Calculations with PBE, run in Quantum ESPRESSO, are used here to find the strain along [110] under uniaxial stress that brings the mean nearest-neighbour distance of BaTiO3 (cubic perovskite) to 2.165 Å within 0.001 Å. The search is confined to -2.4, -1.6, -0.8 and 0 %, as these are the only settings at which runs can be made.

A first calculation is made at 0 %. It returns 2.180 Å. It is well established that stretching a crystal usually moves its atoms apart. Given that the current value is too high, -0.8 % is the natural next choice, and it yields 2.173 Å.

A linear estimate puts the target at about -1.71 %. With -1.6 % as the closest available setting, the calculation returns 2.165 Å. That is within the tolerance, so the search ends after three runs.